**Finding the strain along [0001] under uniaxial stress that gives GaInN2 (R3m) a set minimum direct gap**

At which strain along [0001] under uniaxial stress does GaInN2 (R3m) reach a minimum direct gap of 0.22 eV, within 0.01 eV? PBE calculations in GPAW 26.7.0 answer this. Structures: relaxed with PBEsol before these calculations. The calculations can be run at -1, -0.5, 0, +0.5 and +1 % and at no other setting.

Start at 0 %, which gives 0.25 eV. This is too high. To find the direction, a second run at +0.5 % gives 0.22 eV. This lies within the tolerance. Done after two runs.